Locating the biaxial strain in the (0001) plane that yields a desired Fermi velocity for Dy (hcp)

The aim is a Fermi velocity of 1.375 ×10⁵ m/s (tolerance 0.007 ×10⁵ m/s) for Dy (hcp), to be reached by varying the biaxial strain in the (0001) plane. Calculations use r2SCAN in VASP 6.6.1. These calculations start from structures relaxed with LDA. The accessible settings are restricted to -1, 0, +0.5 and +1 %.

We start at +0.5 % and obtain 1.404 ×10⁵ m/s. With the result above the target and only one point available, a run at −1 % tests the direction. It returns 1.506 ×10⁵ m/s. From a straight line through the last two runs, the target lies near +0.93 %. Running at the nearest setting, +1 %, yields 1.374 ×10⁵ m/s. The search is complete after three runs, since this value matches the target within the tolerance.